Selection by mean nearest-neighbour distance within a set of crystals that contain sulfur

To determine which of 11 crystals that contain sulfur has a mean nearest-neighbour distance of 2.4894 Å (tolerance 0.0100 Å), successive PET-MAD-S 1.6+D3(BJ) calculations were performed in UPET, one candidate at a time. The mean atomic mass, which is already known for every candidate, is listed below.

| candidate | structure | mean atomic mass (u) |
|---|---|---|
| In2SeS | Pmn2_1 | 85 |
| YAgS2 | P3m1 | 65 |
| W2Mo2Se7S | P3m1 | 95 |
| Mg3Cd3TeS5 | P31m | 58 |
| WMoS4 | Pmma | 68 |
| MgCdTeS | Cm | 74 |
| Al2CS | P3m1 | 25 |
| LiSbS2 | C2/c | 48 |
| MgHg4Se4S | Imm2 | 117 |
| Mo4Te3S5 | Pm | 77 |
| HfSO | P2_13 | 76 |

The selection relied on a trend seen in earlier results for crystals that contain sulfur, in which a higher mean atomic mass usually accompanies a larger mean nearest-neighbour distance. WMoS4 was calculated first, with a mean nearest-neighbour distance of 2.4032 Å. With the result below the target, the search moved to Mo4Te3S5, whose mean atomic mass is higher at 77 u, and obtained 2.4834 Å. Mo4Te3S5, at 2.4834 Å, fulfils the criterion, and the search concluded after two runs.